## Minimum direct gap of CaMg2As2 (P-3m1) as a function of biaxial strain in the (0001) plane

For CaMg2As2 (P-3m1), the minimum direct gap depends on biaxial strain in the (0001) plane. Which value gives 1.66 eV, within 0.02 eV? PBE calculations in GPAW 26.7.0 decide. Only a limited set of settings is available. It consists of -0.8, 0, +0.8 and +1.6 %.

First try: 0 %. This gives 1.55 eV. That is too low. One run does not show which way to go. So a second run follows at +1.6 %. It gives 1.34 eV. A straight line through the last two runs reaches the target near −0.84 %. The closest available setting is −0.8 %. It gives 1.65 eV. This is within the tolerance. The search ends.